# A target longitudinal speed of sound among crystals that contain thallium

Using LDA in CP2K 2026.2, we work through 9 crystals that contain thallium, one at a time, in search of a longitudinal speed of sound of 2.495 km/s within 0.100 km/s. Previous calculations already determine the mean nearest-neighbour distance for every candidate, which the table summarises.

```
candidate         structure  mean nearest-neighbour distance (Å)
Al2TlP3               I-4m2                                2.391
TlBiS2             P6_3/mmc                                2.885
TlBiO3     cubic perovskite                                2.294
KTlBr2                P-3m1                                3.212
CaTl3            Cu3Au type                                3.333
TlAgSe2               I-42d                                2.597
Sc6TlSnB2             Fm-3m                                2.471
LaTlHg2             Heusler                                3.192
InTlS2             P6_3/mmc                                2.744
```

For crystals that contain thallium, earlier results link a larger mean nearest-neighbour distance to a mostly lower longitudinal speed of sound, and the search relies on this link.

The first candidate is LaTlHg2, and its longitudinal speed of sound comes out as 2.639 km/s. This is too high, so we turn to a crystal with a larger mean nearest-neighbour distance: KTlBr2, with 3.212 Å, which gives 2.536 km/s. This crystal meets the target of 2.495 km/s, and the search stops.